# Selection by formation energy among crystals of space group P2_1 that contain oxygen

Calculations with SevenNet-l3i5 in SevenNet 0.13.0 are used to identify, among 14 crystals of space group P2_1 that contain oxygen, a crystal with a formation energy of −2.999 eV/atom, within 0.090 eV/atom. Candidates are taken one at a time. The candidates and their mean nearest-neighbour distances, taken from earlier calculations, are as follows.

```
candidate,mean nearest-neighbour distance (Å)
SiGeO4,1.67
HfSi2SnO8,1.69
NbAlO4,1.92
HfTiO4,2.00
SiGeP2O,1.93
ScNbO4,2.03
ZrHf3O8,2.11
ZrHfO4,2.10
YTaO4,2.05
AlPO4,1.57
TiSiN2O,1.72
LuNbO4,2.04
ZrTiO4,2.00
SiGeN2O,1.71
```

Earlier results for crystals of space group P2_1 that contain oxygen show that a larger mean nearest-neighbour distance mostly goes with a lower formation energy. This tendency guided the choice of candidates.

The first calculation, for SiGeN2O, yields a formation energy of −1.107 eV/atom. This result is too high, so a crystal with a larger mean nearest-neighbour distance is taken next: ZrHf3O8, with 2.11 Å. It gives −3.494 eV/atom. A linear estimate based on the two most recent results suggests a mean nearest-neighbour distance near 2.03 Å. Calculated next is ScNbO4, the nearest remaining at 2.03 Å, giving −2.968 eV/atom. Its value lies within the tolerance, and it is thus the crystal sought.